This part of the data set asks which of 11 crystals that contain silicon has an effective electron mass of 0.50 mₑ, within 0.02 mₑ. The effective electron mass is calculated for one candidate at a time with r2SCAN in the unnamed code. Listed below is the minimum direct gap for each candidate, known from calculations carried out earlier.

| candidate | minimum direct gap (eV) |
|---|---|
| LaYSi2O7 (C2) | 5.357 |
| Si4PbC5 (I-4m2) | 1.188 |
| ZrSi5C6 (P3m1) | 1.248 |
| Sr3SiSe (P3m1) | 0.879 |
| Si3GeO8 (P1) | 5.840 |
| TiSiO4 (F-43m) | 4.785 |
| ZrSiO4 (F-43m) | 5.446 |
| SiSn2PbO8 (P2) | 1.514 |
| SiSn2PbO8 (Cmmm) | 0.884 |
| Si2GeSnO8 (P1) | 3.920 |
| CaZnSi2O6 (C2/c) | 5.069 |

Earlier results for crystals that contain silicon show that those with a larger minimum direct gap mostly have a larger effective electron mass. This guides the choice of candidates.

1. The first candidate is ZrSiO4, and its effective electron mass comes out as 0.66 mₑ.
2. Too high, so the next choice is CaZnSi2O6, whose minimum direct gap is smaller (5.069 eV). The result is 0.42 mₑ.
3. Drawing a straight line through the last two points gives a minimum direct gap of roughly 5.195 eV for the target, and the nearest remaining candidate, LaYSi2O7 (5.357 eV), yields 0.61 mₑ.

This search did not find a matching crystal in three runs. Its results, read together with the search rule, place the wanted minimum direct gap between 5.069 eV and 5.357 eV. No untried candidate has a minimum direct gap within those bounds. The closest value obtained was 0.42 mₑ, for CaZnSi2O6.